Which of these 8 crystals that contain zinc has a band gap of 0.8 eV, within 0.1 eV? We find out by running PBEsol in VASP on one candidate at a time. We take the crystal structures as relaxed beforehand with LDA, and compute everything here on top of them.

The table gives the mean atomic mass of each candidate, which we know from the start:

```
candidate,structure,mean atomic mass (u)
Zn2GeSnO6,R3,41.81
ZnHgPd6,P-6m2,113.06
InGaZnO4,R3m,44.85
La2ZnGaAg4,R-3m,105.55
ZnS,P6_3mc,48.72
Zn2AsBr,R3m,71.40
Zn3SeS2,Cc,56.54
ZnPd3,P6_3/mmc,96.16
```

Here the mean atomic mass helps us. For crystals that contain zinc, earlier results show that a higher mean atomic mass mostly means a smaller band gap, so we pick candidates accordingly.

Our first calculation, for Zn2AsBr, gives a band gap of 0.0 eV.

Since we're below the target, we try ZnS, with its lower mean atomic mass of 48.72 u. It gives 2.3 eV.

If we draw a straight line through the last two points, the target sits near a mean atomic mass of 63.51 u. The closest remaining candidate is Zn3SeS2, at 56.54 u, and it gives 1.9 eV.

Look at what the three runs give us. Together with the search rule, they say the crystal we want has a mean atomic mass between 56.54 u and 71.40 u, with 0.8 eV as the aim. No candidate we have not tried yet lands in that range, so the search stops here. The nearest value belongs to Zn2AsBr, at 0.0 eV.